At what strain along [11-20] under uniaxial stress does Ti (hcp) have a transverse strain of 0.29 %, within 0.03 %? PBEsol runs in the unnamed plane-wave code are used to find out. Runs are possible only at -1, -0.5, +0.5 and +1 %.

A first calculation at +0.5 % returns -0.15 %. So far the result is too low, and a crystal that is stretched in one direction usually shrinks across it. That points to -1 %, which gives 0.31 %. Here the search ends, since the result is within the tolerance. Between the runs, exactly 0.29 % would fall near -0.935 %.